The goal is a volume per atom of 14.824 Å³ for TaNbP2 (P-6m2), within 0.060 Å³. We change the pressure and calculate the volume per atom with PBE+rVV10L, using VASP 6.6.1. The available settings are 0, 4, 8 and 16 GPa. No other values can be used.

First we calculate at 0 GPa. This gives 15.936 Å³. The current value is too high. Because pressure lowers the volume per atom, the next setting is 8 GPa. This run gives 15.336 Å³. From the last two runs, a straight line points to about 14.8 GPa. We use 16 GPa, the nearest available setting. The result is 14.834 Å³. That meets the target of 14.824 Å³. No more runs are needed.